To find the pressure that brings the density of Pt (fcc) to 21.100 g/cm³ (tolerance 0.020 g/cm³), we ran a series of PBE calculations in Quantum ESPRESSO. Within this study, runs can be made at 0, 1.5, 3, 4.5 and 6 GPa and at no other setting.

A first calculation at 0 GPa results in 20.748 g/cm³.

At this stage the result was too low. It is known that pressure raises the density, so 1.5 GPa was chosen next, giving 20.870 g/cm³.

Linear estimation from the last two results places the target near 4.3 GPa, so we ran 4.5 GPa, which yields 21.107 g/cm³.

The result agrees with the target of 21.100 g/cm³ within the tolerance, so the search stopped here.